At which biaxial strain in the (010) plane does the minimum direct gap of ZrMoO5 (Pm) reach 1.14 eV within 0.02 eV? Determined by calculations with PBE in GPAW 26.7.0. Of all settings, only -1, -0.5, 0, +0.5 and +1 % can be used for runs.

At 0 %: 1.24 eV.

Too high, direction unknown from one run. Second run at +1 % gives 1.46 eV.

By a straight line through the last two runs, the target lies at about -0.45 %. Run at -0.5 %, the nearest available: 1.13 eV.

That matches 1.14 eV within tolerance, and the search stops here, after three runs.

Each run above, listed in sequence:

| strain (%) | minimum direct gap (eV) |
|---|---|
| 0 | 1.24 |
| 1 | 1.46 |
| -0.5 | 1.13 |